## Finding the strain along [100] under uniaxial stress that gives MgSiN2 (Pna2_1) a target band gap

Using PBEsol as run in Quantum ESPRESSO 7.5, calculations are performed for MgSiN2 (Pna2_1) at several values of the strain along [100] under uniaxial stress until its band gap lies within 0.01 eV of 3.89 eV. For this question, the available settings are 0, +1, +2 and +3 %. Runs at any setting in between cannot be made.

As a starting point, a run at 0 % yields 4.07 eV. The search began at one of the two extreme settings, and the value obtained there was too high. This leaves only the settings on a single side as options, and +2 % was run next. It gave 3.95 eV. By a linear estimate from the two most recent runs, the target lies at about +3.0 %. The calculation at the nearest available setting, +3 %, gives 3.89 eV. This result lies close enough to the target, so no further runs are needed.